Finding the pressure that gives Er2BiO2 (I4/mmm) a target mean nearest-neighbour distance

We want the mean nearest-neighbour distance of Er2BiO2 (I4/mmm) to come to 2.4453 Å, give or take 0.0050 Å, and we look for the pressure that does this. Each run is a MACE-MPA-0 calculation in MACE 0.3.16. The available settings are 0, 4, 8 and 12 GPa, and no others can be used for a run.

At 0 GPa, the starting point, the result is 2.4912 Å. At this point the value is too high. Recall that pressure usually brings the atoms closer together. Following this, we move to 8 GPa, which gives 2.4329 Å.

The target is bracketed by 0 GPa and 8 GPa. A run at 4 GPa, between the two, gives 2.4603 Å. Between 4 GPa and 8 GPa there is no further setting to try, and neither of them comes within the tolerance of the target, even though 2.4453 Å lies between their results. The closer one is 8 GPa, giving 2.4329 Å. Drawing a straight line between the two results, the target is reached at about 6.2 GPa.

For reference, all of these runs are collected here in the order they were carried out.

```
pressure (GPa)  mean nearest-neighbour distance (Å)
0                                            2.4912
8                                            2.4329
4                                            2.4603
```